Calculations in SIESTA 5.4.2 with LDA are used here. They should find the biaxial strain in the (001) plane at which PdBi2 (I4/mmm) reaches a maximum zone-centre phonon frequency without LO shift of 111.8 cm⁻¹, within 0.6 cm⁻¹. Each run must use one of the listed settings. These are -2.4, -1.2, 0, +1.2 and +2.4 %.

The search begins at 0 %, with a result of 114.5 cm⁻¹. Too high, then. With one run, the direction is not yet clear. We try -2.4 % next and get 119.4 cm⁻¹. The linear estimate from the last two runs is +1.3 %. Nearest to that is +1.2 %, which gives 111.4 cm⁻¹. The result matches 111.8 cm⁻¹ within the tolerance. We stop here.